The task is to find, among 9 crystals that contain lanthanum, one whose Young's modulus equals 123.6 GPa within 9.0 GPa. Each candidate is calculated in turn with MACE at the MACE-MPA-0 level. The table below lists the candidates together with their volume per atom, as obtained in earlier calculations.

```
candidate,volume per atom (Å³)
LaLuAl2O6 (P4/mmm),10.472
La2ZrTiO7 (Cmc2_1),14.103
LaSb (rock salt),35.346
La3TiAl2O9 (P4/mmm),11.516
LaDyRu6B4 (P6/mmm),13.649
LaZn2SbO6 (R-3),13.980
La3Al2RuO9 (P4/mmm),11.606
LaZnRu2 (P6_3/mmc),18.495
La4Sn2Pb (I-42d),33.897
```

In earlier results for crystals that contain lanthanum, the volume per atom and the Young's modulus mostly change in opposite directions: a larger volume per atom is accompanied by a lower Young's modulus. The choice of candidates follows this trend.

1. The first candidate is LaLuAl2O6, and its Young's modulus comes out as 304.9 GPa.
2. The value exceeds the target. Next, La4Sn2Pb is chosen for its larger volume per atom (33.897 Å³), and 57.4 GPa is obtained.
3. Too low a value calls for a smaller volume per atom, and La2ZrTiO7, with 14.103 Å³, is calculated next, yielding 117.9 GPa.

The crystal looked for is thus identified, its result matching the target of 123.6 GPa.